### Choosing the biaxial strain in the (010) plane that gives GeSnO4 (Pmn2_1) a wanted band gap

The task is to find the biaxial strain in the (010) plane that gives GeSnO4 (Pmn2_1) a band gap of 0.948 eV. The result may differ from the target by 0.040 eV. Each run uses WC in SIESTA 5.4.2. The available settings are limited to -3, -2, -1 and 0 %.

The search starts at 0 %. The result is 0.394 eV.

The first run was made at a setting at one end of the range, and its value was too low, so only settings on one side remain. The next run therefore uses -1 %, which gives 0.732 eV.

A straight line through the last two runs reaches the target at about -1.6 %. The nearest available setting is -2 %. It gives 0.961 eV.

That meets the target of 0.948 eV. No further runs are needed.